### Screening phosphorus-doped crystals by substitution energy

Which of 9 phosphorus-doped crystals has a substitution energy of 2.2 eV, within 0.3 eV? We calculate the substitution energy with SevenNet-0 in SevenNet 0.13.0, one candidate at a time. The table lists the change in volume per atom of every candidate, taken from earlier calculations.

```
candidate  crystal structure                                                                defect  change in volume (%)
LiAlO2                  R-3m  P-doped, −0.75% biaxial strain in the (0001) plane, cell of 28 atoms                  6.61
Mo3Te4                   R-3                                             P-doped, cell of 28 atoms                 -1.11
SrCa4O5                 C2/m                                             P-doped, cell of 30 atoms                  5.45
Si9Ge                    R3m                                             P-doped, cell of 30 atoms                 -0.30
GeO2                P4_2/mnm                                             P-doped, cell of 24 atoms                  8.03
TaAs                  I4_1md                                             P-doped, cell of 36 atoms                 -0.53
MgZn6CdO8                 Cm                                             P-doped, cell of 32 atoms                  3.39
Zr5Al2C3                R-3m                                             P-doped, cell of 30 atoms                  2.52
Hf4CrN5                 I4/m                                             P-doped, cell of 30 atoms                  4.50
```

In phosphorus-doped crystals, a larger change in volume per atom usually comes with a higher substitution energy, according to earlier results. The search relies on this.

1. The first calculation treats P-doped Zr5Al2C3 and yields -0.4 eV.
2. The value is too low. Next comes P-doped Hf4CrN5, with a larger change in volume per atom of 4.50 %, and it gives 2.1 eV.

That is within the tolerance, so this crystal is the one sought. The search stops here.